Runs with PBEsol in VASP are used to find the biaxial strain in its plane at which InI (single layer) reaches a film height of 3.495 Å. A deviation of up to 0.010 Å is accepted. The settings available for runs are -1.6, -0.8, 0, +0.8 and +1.6 %, and no others.

A run at 0 % comes first. It gives 3.467 Å. This lies below the target. A second run at +0.8 % should show which way to go. It yields 3.419 Å. Drawing a straight line through the last two results gives about -0.47 %. The nearest setting we can use is -0.8 %. There the value is 3.525 Å. Between -0.8 % and 0 % the result passes the target of 3.495 Å. Still, neither setting comes within the tolerance. We report 0 %, with 3.467 Å, as the closest. The target would be reached at about -0.39 % on a straight line between them.